Mean nearest-neighbour distance of Al4PtRh (P4/mmm) as a function of strain along [100] under uniaxial stress

Target: a mean nearest-neighbour distance of 2.552 Å ± 0.001 Å for Al4PtRh (P4/mmm). Setting varied: strain along [100] under uniaxial stress. Method: PET-MAD-S 1.6 in UPET 0.3.1. Runs are available only at 0, +1.5, +3 and +4.5 %.

The first run, at 0 %, gives 2.546 Å. The result so far is too low. Since stretching a crystal usually moves its atoms apart, the next run uses +1.5 %, which gives 2.552 Å. The result matches the target of 2.552 Å within the tolerance, so the search stops after two runs.